## Looking among films that contain sulfur for a given minimum direct gap

To find a crystal with a minimum direct gap of 1.70 eV, within 0.10 eV, among 12 films that contain sulfur, we calculate the minimum direct gap of the candidates one by one, with PBEsol in VASP.

For each candidate the mean nearest-neighbour distance is known from earlier calculations, and the values are as follows.

| candidate | crystal structure | film | mean nearest-neighbour distance (Å) |
|---|---|---|---|
| Zn5Se4S(100) | I-4m2 | 5.9 Å | 2.3627 |
| Pb5TeSe2S2(11-20) | R-3m | 4.3 Å | 2.7764 |
| ZnCd2SeS2(010) | Imm2 | 18.2 Å | 2.4003 |
| MgZn3Cd2S6(10-10) | P31m | 11.7 Å | 2.3348 |
| Ag2SO4(010) | Fddd | 14.2 Å | 1.7165 |
| Na2CdSnS4(001) | I-42m | 13.1 Å | 2.5552 |
| Cd4TeSeS2(010) | Cm | 4.3 Å | 2.5041 |
| Mg2Zn3S5(11-20) | R3m | 3.9 Å | 2.2780 |
| Na2SO4(010) | Fddd | 4.9 Å | 1.7297 |
| ZnCdSeS(010) | Pmc2_1 | 7.0 Å | 2.3927 |
| Zn6TeSe3S2(100) | C2 | 11.9 Å | 2.3526 |
| Hg5Se4S(11-20) | R3m | 6.5 Å | 2.5757 |

For films that contain sulfur, earlier results suggest that where the mean nearest-neighbour distance is larger, the minimum direct gap is mostly smaller. That points us toward the next candidate. The search begins with ZnCd2SeS2(010), whose minimum direct gap turns out to be 1.28 eV. The value falls short, so we go to Mg2Zn3S5(11-20), whose mean nearest-neighbour distance of 2.2780 Å is smaller. We obtain 3.10 eV. From a linear estimate based on the last two results, the target lies at a mean nearest-neighbour distance of about 2.3721 Å. The nearest remaining candidate, Zn5Se4S(100) with 2.3627 Å, gives 1.97 eV. Treating the last two results as lying on a straight line, we expect the target near a mean nearest-neighbour distance of 2.3829 Å. We take ZnCdSeS(010), whose mean nearest-neighbour distance of 2.3927 Å is closest, and get 1.76 eV. This crystal satisfies the requirement, and we can stop after four runs.